Which of these 9 crystals that contain barium has a mean nearest-neighbour distance of 2.0724 Å, give or take 0.0200 Å? One candidate at a time, PBE calculations in VASP 6.6.1 answer that.

The mean atomic mass is already known for every candidate, as listed below.

```
candidate           mean atomic mass (u)
Ba2VSiO6 (P4/mmm)                  44.97
BaWGe (P4/nmm)                    131.27
BaCaSn2O6 (P4/mmm)                 51.08
Ba2Ta2O7 (Fd-3m)                   68.05
BaCaRu2O6 (I-42m)                  47.55
BaNi2AsP (Cmmm)                    72.12
BaCuRuAs2 (I-4m2)                  90.36
BaSrCrBiO6 (F-43m)                 58.19
BaSrCrBiS6 (F-43m)                 67.83
```

Earlier results for crystals that contain barium show that those with a higher mean atomic mass mostly have a larger mean nearest-neighbour distance, which helps guide the choice.

I began with BaNi2AsP and got a mean nearest-neighbour distance of 2.4952 Å. That is too high, so a crystal with a lower mean atomic mass comes next: Ba2VSiO6, whose mean atomic mass is 44.97 u. It gives 2.0627 Å. This crystal matches 2.0724 Å within tolerance, which ends the search.